A sequence of runs with MACE-MPA-0 in MACE 0.3.16 is carried out to identify the biaxial strain in the (0001) plane at which the in-plane stress of Mg4TeSeS2 (P3m1) equals 0.7 GPa within 0.1 GPa. The settings considered here are restricted to -2, -1, +1 and +2 %.

Starting at -2 %, the calculation gives -1.5 GPa. It is known that more stretching needs more tensile stress. With the current value too low, the calculation was therefore repeated at +1 %, which yielded 0.7 GPa. The target is thus reached within the tolerance, and the search was completed after two runs.